This section asks which biaxial strain in the (0001) plane gives BN (P6_3/mmc) a mean nearest-neighbour distance of 1.40 Å, within 0.01 Å, and answers it with r2SCAN+rVV10 calculations in VASP 6.6.1. Calculations can be done at -3, -2, -1 and 0 % and at no other setting.

The search begins at 0 %, with a result of 1.44 Å. It is known that stretching a crystal usually moves its atoms apart. With the current value too high, the search continues at −1 %, which yields 1.43 Å. The last change went the right way without reaching the target. Continuing to −3 % gives 1.40 Å. With this value the target of 1.40 Å is met, and no further run is needed.